## Films that contain sodium: looking for a chosen ionisation energy

Which of 10 films that contain sodium has an ionisation energy of 4.437 eV, within 0.200 eV? We calculate the ionisation energy one candidate at a time with r2SCAN in VASP.

For each candidate, the mean nearest-neighbour distance from earlier calculations is as follows.

```
candidate,crystal structure,film,mean nearest-neighbour distance (Å)
NaReO4(001),I4_1/a,5.8 Å,1.856
Na2SeO4(010),Fddd,10.4 Å,1.837
Na3SbS4(001),I-43m,14.2 Å,2.558
NaSbO2(001),C2/c,4.4 Å,2.019
Na3Sb(110),Fm-3m,8.0 Å,3.081
BaNa2S2(11-20),P-3m1,13.6 Å,2.831
Na3P(10-10),P6_3/mmc,4.3 Å,2.641
NaTaN2(11-20),R-3m,6.2 Å,2.074
NaMoO3F(010),P2_1/m,7.4 Å,1.899
NaCNO(11-20),R3m,5.2 Å,1.473
```

For films that contain sodium, earlier calculations suggest that the mean nearest-neighbour distance and the ionisation energy tend to move in opposite directions: a larger mean nearest-neighbour distance mostly means a lower ionisation energy. That guides which candidate to try.

We start with NaMoO3F(010), which gives an ionisation energy of 8.500 eV.

The result is too high, so the next mean nearest-neighbour distance should be larger. BaNa2S2(11-20) has 2.831 Å. It gives 4.547 eV.

This crystal meets the requirement, which finishes the search after two runs.